# Finding the biaxial strain in the (111) plane that gives Si (diamond) a target mean nearest-neighbour distance

At which biaxial strain in the (111) plane does the mean nearest-neighbour distance of Si (diamond) come to 2.3392 Å, within 0.0020 Å? We answer this with calculations using r2SCAN in VASP. The setup permits runs at -2, -1, 0, +1 and +2 %. No intermediate or further settings enter the calculation.

At 0 %, the first calculation yields 2.3556 Å.

So far the value is too high. We know that stretching a crystal usually moves its atoms apart. The next run therefore uses -1 % and returns 2.3396 Å.

That meets the tolerance, so no further run is needed.